Among 13 films that contain oxygen, I searched for a net spin moment per atom of 0.289 μB within 0.010 μB, running PBE in GPAW for one candidate at a time. Known mean nearest-neighbour distances from earlier calculations, per candidate:

| candidate | crystal structure | film | mean nearest-neighbour distance (Å) |
|---|---|---|---|
| VWO4(010) | Cmmm | 13.7 Å | 1.951 |
| TiVO4(100) | I-4m2 | 5.7 Å | 1.853 |
| Zn3NiO4(10-10) | – | 11 Å, Ni at the surface | 1.939 |
| BaSrMnO4(001) | – | 12 Å, Ba at the surface | 2.130 |
| Ce2TeO2(101) | I4/mmm | 3.9 Å | 2.397 |
| MnZnSO(11-20) | P3m1 | 7.3 Å | 2.039 |
| TiNbO4(100) | I-4m2 | 5.9 Å | 1.910 |
| TiCrO4(010) | Cmmm | 9.7 Å | 1.889 |
| TiTaO4(100) | I-4m2 | 3.9 Å | 1.906 |
| TiRuO4(100) | Cmmm | 6.5 Å | 1.888 |
| NiWO4(001) | P2/c | 7.4 Å | 1.843 |
| SrCaMnO4(001) | – | 12 Å, Ca at the surface | 2.083 |
| VO2(100) | – | 9 Å, O at the surface | 1.846 |

The choice is guided by earlier results for films that contain oxygen, where a larger mean nearest-neighbour distance mostly came with a larger net spin moment per atom.

1. The calculated net spin moment per atom of TiCrO4(010), the first candidate, is 0.333 μB.
2. Above target, so the next candidate has a smaller mean nearest-neighbour distance: TiVO4(100) at 1.853 Å. It gives 0.139 μB.
3. A straight line through the last two results puts the target at a mean nearest-neighbour distance of about 1.881 Å. The closest remaining candidate is TiRuO4(100) (1.888 Å), which gives 0.315 μB.

Nothing found. Going by the data collected and the rule the search follows, the window for mean nearest-neighbour distance is 1.853 Å to 1.888 Å, and no remaining candidate sits inside it. The nearest value came from TiRuO4(100): 0.315 μB.